# Finding the biaxial strain in the (010) plane that gives HfTiO4 (C2/m) a chosen density

We want the biaxial strain in the (010) plane that brings the density of HfTiO4 (C2/m) to 5.93 g/cm³, to within 0.01 g/cm³. Calculations with PBE in the unnamed code are used to find it. Calculations are available only at the following settings: 0, +1, +2 and +3 %.

The search begins with a run at +2 %, which gives 5.99 g/cm³.

So far the result is too high, and stretching a crystal usually lowers its density. The search therefore moves to +3 %, on the side that corrects this, and obtains 5.93 g/cm³. That is close enough to 5.93 g/cm³ to fall within the tolerance, and the search stops after two runs.